**Finding the share of Si replaced by Ge that gives TiPtSi2 (Pmn2_1) the wanted distance to the site's neighbours**

Here's a search for the share of Si replaced by Ge at which TiPtSi2 (Pmn2_1) has a distance to the site's neighbours of 2.5922 Å (tolerance 0.0030 Å). All runs are MACE-MPA-0, done in MACE 0.3.16. We can only run at 0, 6.25, 12.5 and 25 %, which means the closest match among those is the best we can report.

First run: 25 %, giving 2.6500 Å.

That first value was too high, and because it came from the setting at the edge of the range, there's just one direction left to try. 6.25 % came next and gave 2.6406 Å.

That was a step in the right direction but too small. At 0 %, further on, the result is 2.5908 Å.

That sits within the tolerance of the target, so no further runs are needed. Total: three runs.